# Crystals that contain zirconium screened for effective hole mass

The question is which of 13 crystals that contain zirconium has an effective hole mass of 1.78 mₑ, within 0.08 mₑ. I calculated the effective hole mass for one candidate at a time, with r2SCAN in VASP.

Earlier calculations give the band gap of each candidate. Here they are:

| candidate | structure | band gap (eV) |
|---|---|---|
| Zr2HfTiO8 | I-4 | 3.86 |
| ZrSi2GeO8 | Cm | 4.42 |
| ZrHf2SnSe8 | I-42m | 0.76 |
| Zr2SiGeO8 | C2/m | 1.87 |
| Zr2Sn2SeS7 | Cm | 0.58 |
| ZrHfSi2O8 | Imm2 | 3.64 |
| Zr2CN4 | P-3m1 | 2.33 |
| Ca2ZrSnS6 | P2_1/c | 1.01 |
| Zr3Hf3S2N6O | Cm | 1.57 |
| ZrTiSn2O6 | R3m | 2.32 |
| Sr2Zr3SnO9 | P4/mmm | 3.19 |
| Sc2ZrPbO6 | R32 | 2.80 |
| ZrS2 | Pca2_1 | 1.26 |

Among crystals that contain zirconium, a larger band gap mostly goes with a larger effective hole mass. That is what earlier results show. It guided my choice here. Ca2ZrSnS6 came first. Its effective hole mass is 0.63 mₑ. The result is below the target. I moved to a crystal with a larger band gap, Sc2ZrPbO6 with 2.80 eV. It comes out at 3.00 mₑ. The linear estimate from the last two results points to a band gap near 1.88 eV. The closest remaining candidate is Zr2SiGeO8, with 1.87 eV. Its result is 1.75 mₑ. That settles it, after three runs in total.